For In3Sb2N (Immm), the volume per atom should reach 21.4 Å³, give or take 0.1 Å³. The setting varied is the pressure, and each run uses PBE+D3(BJ) in VASP 6.6.1. Runs are available only at the following settings: 0, 1.5, 3 and 4.5 GPa.

A first run at 0 GPa yields 22.5 Å³.

At this point the value is too high. We know that pressure lowers the volume per atom. Following that, the next choice is 3 GPa, and the result is 21.4 Å³.

This is close enough to 21.4 Å³, so no further runs are needed.